### Which biaxial strain in the (0001) plane brings HfSnSe2S2 (P-3m1) to the target mean nearest-neighbour distance?

Here we search for the biaxial strain in the (0001) plane at which the mean nearest-neighbour distance of HfSnSe2S2 (P-3m1) equals 2.608 Å to within 0.001 Å, using r2SCAN+D3(BJ) in VASP 6.6.1. The settings we can compute are limited to -1.5, -1, -0.5 and 0 %.

Our first run is at -0.5 % and gives 2.613 Å.
So far the result is too high. We know that stretching a crystal usually moves its atoms apart, and that points the search toward -1.5 %. The run with -1.5 % gave 2.604 Å.
A straight line through the last two runs reaches the target at about -1.06 %. The nearest available setting is -1 %, which gives 2.608 Å.
That is inside the tolerance for a target of 2.608 Å, so we stop after three runs.